### Finding a crystal with a chosen Fermi velocity among crystals that contain palladium

Aim: a crystal among 11 crystals that contain palladium with a Fermi velocity of 5.3 ×10⁵ m/s, within 0.2 ×10⁵ m/s. Method: PBE in VASP, one candidate at a time.

Before starting, I collect the known volume per atom of each candidate from earlier calculations in a table.

| candidate | volume per atom (Å³) |
|---|---|
| ZrPd (CsCl type) | 18.819 |
| MnCoPd2 (Cm) | 14.085 |
| PdIr (R-3m) | 14.843 |
| InCuAgPd (P3m1) | 17.199 |
| InCuPd (P3m1) | 16.329 |
| CoNiPd2 (Pmm2) | 13.297 |
| TaPd3 (I4/mmm) | 15.536 |
| AlInPd (half-Heusler) | 20.095 |
| Ni2PdPt (Pmmm) | 13.324 |
| PdRu (R-3m) | 14.446 |
| NiPd (P4/mmm) | 13.239 |

Earlier results for crystals that contain palladium show that those with a larger volume per atom mostly have a higher Fermi velocity. I use this to guide the choice of the next candidate. The first candidate is CoNiPd2, which gives 2.8 ×10⁵ m/s. The value is below the target. I move to PdIr, whose volume per atom is larger (14.843 Å³), and obtain 3.8 ×10⁵ m/s. Linear estimate from the last two results: the target at a volume per atom near 17.162 Å³. The closest remaining candidate is InCuAgPd, with 17.199 Å³, and it yields 8.3 ×10⁵ m/s. Drawing a straight line through the last two results gives a volume per atom of about 15.628 Å³ for the target. Of those left, TaPd3 is closest, at 15.536 Å³. The result is 5.2 ×10⁵ m/s. With this crystal the target is met, and I end the search after four runs.